**Search over share of Te replaced by S for a target lattice parameter a in MgTe (wurtzite)**

The question was at which share of Te replaced by S the lattice parameter a of MgTe (wurtzite) reaches 4.4288 Å, within 0.0300 Å. We answered it with r2SCAN calculations in VASP. Runs were only possible at 0, 25, 50, 75 and 100 %.

A first run was made at 0 % and gave 4.5735 Å.

After the first run at the end of the range gave too high a value, the only settings left were on one side of it. We ran 50 % next. The result was 4.3105 Å.

A straight line through the last two runs reached the target at about 28 %. The nearest available setting was 25 %, which gave 4.4377 Å.

With that, the target was met and the search was closed.